## Searching among crystals of four elements for a target minimum direct gap

Among 13 crystals of four elements, one is sought with a minimum direct gap of 3.356 eV, within 0.200 eV. Since each minimum direct gap must be calculated with r2SCAN in VASP, the candidates are taken one by one.

For each candidate, the volume per atom has already been calculated. These values are collected in the following table.

| candidate | structure | volume per atom (Å³) |
|---|---|---|
| Ge2PbTe2Se | Cm | 29.121 |
| Cs2Pb2Br5Cl | Fmm2 | 39.440 |
| Cd2SnPb2Se5 | R3m | 26.328 |
| LaAl2BiO6 | Imm2 | 10.964 |
| GaInSeS | Pmn2_1 | 24.424 |
| Ba3Si6N2O12 | P-3 | 13.814 |
| Li6PBrO5 | F-43m | 10.830 |
| KGeAsO | R3m | 32.589 |
| ScAl2InN4 | P2/m | 10.136 |
| CaZr2PbO6 | P4/mmm | 14.156 |
| Ti2InAgO6 | I-42m | 11.095 |
| CsScPBr | R3m | 29.915 |
| LuSc2AlO6 | P-6m2 | 12.047 |

Among crystals of four elements, a larger volume per atom has mostly been found together with a smaller minimum direct gap in earlier results. The search makes use of this. The first candidate is GaInSeS, and its minimum direct gap comes out as 1.952 eV. Since the value lies below the target, Ba3Si6N2O12 follows, with its smaller volume per atom of 13.814 Å³. It yields 5.592 eV. The result exceeds the target. The next candidate therefore has a larger volume per atom: CaZr2PbO6 (14.156 Å³), which gives 3.376 eV. This agrees with the target of 3.356 eV within the tolerance, which identifies the crystal sought after three runs.